### Exercise: finding a target density among crystals that contain cadmium

Using Quantum ESPRESSO 7.5 with rVV10, we calculate the density of 12 crystals that contain cadmium, one at a time, looking for a value of 6.648 g/cm³ within 0.300 g/cm³. Each candidate is listed below together with its mean atomic mass, which is known in advance.

```
candidate,mean atomic mass (u)
CdSe (wurtzite),95.69
Ti2Cd (I4/mmm),69.38
BeCdSe2 (P-4m2),69.84
ZnCdCl4 (P2/m),53.27
CdCl2 (R-3m),61.10
CdSe (zinc blende),95.69
CdHg2 (I4/mmm),171.20
CdO (P4/nmm),64.20
Hf2Cd (I4/mmm),156.46
Li2CdGe (Heusler),49.73
CdCO3 (R-3c),34.48
MgCdO2 (P4/mmm),42.18
```

To guide the choice, we rely on earlier results for crystals that contain cadmium: where the mean atomic mass is higher, the density is mostly higher as well.

1. First, CdO is calculated, giving a density of 7.484 g/cm³.
2. Too high. A lower mean atomic mass should help, so ZnCdCl4 is next, with a mean atomic mass of 53.27 u. It gives 3.773 g/cm³.
3. From a straight line through the two most recent results, we need a mean atomic mass of about 61.74 u. CdCl2, with 61.10 u, is the closest of the remaining candidates and gives 4.059 g/cm³.

After three runs, the search stops without a match. Judging by the results so far and the rule that guided the search, the crystal we want should have a mean atomic mass between 61.10 u and 64.20 u, but none of the untried candidates falls in that range. The closest result was that of CdO, at 7.484 g/cm³.